## Finding the pressure that gives VMoN2 (P4/mmm) a chosen volume per atom

The aim is to find the pressure giving VMoN2 (P4/mmm) a volume per atom of 8.913 Å³, accurate to 0.020 Å³. Each run is a PBEsol calculation in GPAW 26.7.0. The set of possible runs is fixed: 0, 5, 10, 15 and 20 GPa.

A first calculation at 10 GPa yields 9.014 Å³. The current value is too high. It is known that pressure lowers the volume per atom, so 15 GPa is the sensible next step. The run at 15 GPa gives 8.902 Å³. That is within the tolerance, and the search is complete. Interpolated between the runs, the setting for exactly 8.913 Å³ is about 14.51 GPa.